Target: a mean nearest-neighbour distance of 2.886 Å, within 0.004 Å, for BiSeI (Pnma). Setting varied: share of I replaced by Cl. Method: r2SCAN in VASP. Only the settings 0, 25, 50, 75 and 100 % can be computed.

Run one, at 25 %: 2.862 Å. This is too low, and a single run does not show which way to go. A second run at 0 % gives 2.889 Å. This is within the tolerance, so the search ends. By interpolation, the setting for exactly 2.886 Å is about 2.8 %.